# Which of the crystals that contain molybdenum meets a target Fermi velocity?

This study searches 9 crystals that contain molybdenum for a Fermi velocity of 6.489 ×10⁵ m/s within 0.100 ×10⁵ m/s. Each candidate is evaluated in turn with PBE+rVV10L as implemented in VASP 6.6.1. The geometries used here were obtained from earlier relaxations with PBE. The candidates and their known values of the mean atomic mass are given in the following table.

```
candidate,structure,mean atomic mass (u)
WMo,P2_1/m,140
MoN,NiAs type,55
TaMo,Cmmm,138
MoN,WC type,55
TaMoN2,P-3m1,76
WMo,R-3m,140
NiMoSi,half-Heusler,61
WMo,Cmmm,140
TiMo,Cmmm,72
```

For crystals that contain molybdenum, earlier data suggest that the Fermi velocity is mostly higher where the mean atomic mass is higher, which is used to direct the search.

The first candidate, NiMoSi, gives a Fermi velocity of 2.021 ×10⁵ m/s. With the value too low, a higher mean atomic mass is sought, and WMo (P2_1/m) (140 u) is selected. It returns 7.171 ×10⁵ m/s. A straight line through the last two results places the target at a mean atomic mass of about 130 u. Of the remaining candidates, TaMo (138 u) comes closest and gives 6.438 ×10⁵ m/s. The target is met by TaMo, at 6.438 ×10⁵ m/s, after three runs.